# Solution: choosing the pressure that gives AlCo (CsCl type) its wanted volume per atom

For AlCo (CsCl type), find the pressure at which the volume per atom comes to 11.039 Å³ within 0.020 Å³. Each run is a calculation with r2SCAN in GPAW. Results can be obtained for 0, 2.5, 5 and 10 GPa, and for no other settings.

A first calculation at 0 GPa yields 11.317 Å³. The value so far is too high. Since pressure lowers the volume per atom, the next setting is 5 GPa, which gives 11.053 Å³. This is within the tolerance, so the search ends here.